This section shows how the pressure needed for a volume per atom of 15.6 Å³ in PdPt3Si2Ge2 (Pm) can be found by calculation. We accept a deviation of 0.1 Å³ and use PET-OMat-S in UPET 0.3.1. The calculations can be carried out only at the following settings: 0, 2, 4 and 8 GPa.

The first run, at 0 GPa, gives 16.1 Å³. Our result is too high, and we use what is known to decide the next step. As pressure lowers the volume per atom, the appropriate setting is 4 GPa. With it we obtain 15.7 Å³. This lies within the tolerance, and we stop the search at this point.